## Target lattice parameter a for TaNbC (P3m1): search over share of Nb replaced by V

At which share of Nb replaced by V does the lattice parameter a of TaNbC (P3m1) reach 3.0878 Å, within 0.0010 Å? Calculations with PBEsol in VASP answer this. The available settings are 0, 11.11, 16.67 and 25 %. Runs at other settings are not possible.

The search starts at 16.67 % with a result of 3.0852 Å.

To find the direction from a result that is too low, a second run is made at 25 %, giving 3.0760 Å.

Wrong direction. Switching to the other side, the run at 11.11 % gives 3.0909 Å.

Between 11.11 % and 16.67 %, two neighbouring settings, the result passes 3.0878 Å without either run falling within the tolerance. The best available setting is 16.67 %, with 3.0852 Å, and a linear estimate puts the target at about 14.1 %.